The task is to pick from 12 crystals that contain selenium the one whose minimum direct gap is 2.600 eV, to within 0.100 eV. Each candidate in turn is calculated with r2SCAN+D4, using VASP.

Each candidate's formation energy, taken from earlier calculations:

| candidate | structure | formation energy (eV/atom) |
|---|---|---|
| Bi2Sb2Te3Se3 | C2/m | −0.2756 |
| BiSbSe3 | R3m | −0.3496 |
| Al4Se3S | P3m1 | −0.8720 |
| CdSe | wurtzite | −0.7357 |
| Sb2Se3 | R-3m | −0.2743 |
| Ga2TeSe | P6_3mc | −0.5186 |
| InSe | R3m | −0.6690 |
| Zn4CdSe2S3 | R3m | −0.8893 |
| Sb2TeSeS | R3m | −0.2291 |
| Mg4CdSe2S3 | R3m | −1.4363 |
| Sb2TeSe2 | R-3m | −0.1958 |
| In2TeSe | P6_3mc | −0.5415 |

Among crystals that contain selenium, those with a higher formation energy mostly have a smaller minimum direct gap, according to earlier results. The search follows this. We start with Bi2Sb2Te3Se3, which gives 0.218 eV. That is too low. So we take a crystal with a lower formation energy: Mg4CdSe2S3, at −1.4363 eV/atom. It gives 2.805 eV. Since the value is too high, the next candidate has a higher formation energy. That is Zn4CdSe2S3, with −0.8893 eV/atom. Its result is 1.816 eV. This search found nothing. The target was 2.600 eV. Read with the search rule, the results so far put the formation energy of the wanted crystal between −1.4363 eV/atom and −0.8893 eV/atom. No remaining candidate has a formation energy in that range. The nearest result was 2.805 eV, for Mg4CdSe2S3.